# Selection from crystals of space group R3m by transverse speed of sound

This search targets a transverse speed of sound of 3.8 km/s, within 0.1 km/s, among 14 crystals of space group R3m. Each candidate is calculated separately with MACE-MPA-0 in MACE. The table lists each candidate with its known mean atomic mass.

| candidate | mean atomic mass (u) |
|---|---|
| CaHfO2 | 63 |
| SiSn2Pb | 118 |
| Si9Sn | 37 |
| SiGe9 | 68 |
| In4BiSbP2 | 106 |
| In4CdAs4Te | 100 |
| AuSbTe2 | 143 |
| Mn4Te2SeS | 73 |
| ZnAlSbSe | 73 |
| HfSnO3 | 69 |
| Si6SnPb | 62 |
| Cd2TeS | 96 |
| HfTiNb2Si4 | 66 |
| AlGa2InSb4 | 96 |

The choice of the next candidate follows a trend seen in earlier results for crystals of space group R3m: a higher mean atomic mass mostly accompanies a lower transverse speed of sound.

Starting with Mn4Te2SeS, we obtain a transverse speed of sound of 1.9 km/s. Too low: the next candidate needs a lower mean atomic mass. Si9Sn, at 37 u, yields 3.7 km/s. This is the crystal sought, and the search ends after two runs.